Which pressure brings the minimum direct gap of In2SeS (P6_3mc) to 0.65 eV? We accept results within 0.01 eV. Each run is done with VASP 6.6.1 at the PBE+D3(BJ) level. The list of possible settings is fixed: 0, 1, 2 and 4 GPa. Runs at other settings are not possible.

At 0 GPa, the first calculation gives 0.57 eV. The opening run used one end of the settings. Its value is below what we want. Only the settings on one side can help now. With 1 GPa, the result is 0.59 eV. Drawing a straight line through the last two results gives about 4.0 GPa. The next run is at 4 GPa, the nearest option. The result is 0.80 eV. A straight line through the last two points hits the target near 1.9 GPa. Running at 2 GPa, the closest setting, gives 0.65 eV. We have our setting. 2 GPa yields 0.65 eV, within range of 0.65 eV, after four runs.